**Dependence of the refractive index of BeCl2 (Ibam) on share of Cl replaced by Br**

The aim was to find the share of Cl replaced by Br at which the refractive index of BeCl2 (Ibam) reached 1.77, within 0.01. This was determined by calculations with PBE+D3(BJ) in VASP. No settings other than 0, 25, 50, 75 and 100 % could be used for the runs.

Starting at 0 %, the calculation gave a value of 1.63. Because the opening run sat at an extreme of the range and its result fell short of the target, the search continued from the one side left open. Setting 25 % was tried next and yielded 1.66. Since the last step had not gone far enough, the next run was made beyond it, at 50 %, yielding 1.69.

Continuing in the same direction, the next calculation was carried out at 75 % and gave 1.73. Drawing a straight line through the two most recent results gave an estimate of about 100 %. At 100 %, the nearest setting available, the value was 1.77. This met the target of 1.77 within the tolerance, and no further runs were made.